At which strain along [010] under uniaxial stress does the minimum direct gap of BC2N (Pmm2) come to 1.43 eV, within 0.04 eV? Calculations with PBE in VASP are used to answer this. The available settings are limited to 0, +1.5, +3 and +4.5 %.

The first run, at +1.5 %, gives 1.71 eV. This is above the target, and one run does not show which direction lowers it, so a second run is made at +4.5 %. It gives 1.34 eV. The target lies between the results at +1.5 % and +4.5 %, so the next run is at +3 %. It gives 1.53 eV. Between +3 % and +4.5 % no further setting is available, and the target of 1.43 eV falls between their results. Neither is close enough. +4.5 % comes nearest with 1.34 eV. A linear estimate puts the target at roughly +3.8 %.